We want to find the pressure at which Cu3Pt (Cu3Au type) has a Drude plasma energy of 6.56 eV, give or take 0.01 eV. To find it, we run PBE calculations in VASP. The available settings are limited to 0, 2.5, 5 and 7.5 GPa.

Our first try is at 0 GPa, which gives 6.51 eV. The first run already used a setting at one end of the range, and its result came out too low. That leaves only the settings on one side, so the next run uses 2.5 GPa, which gives 6.56 eV. This is close enough to the target, and no further runs are needed.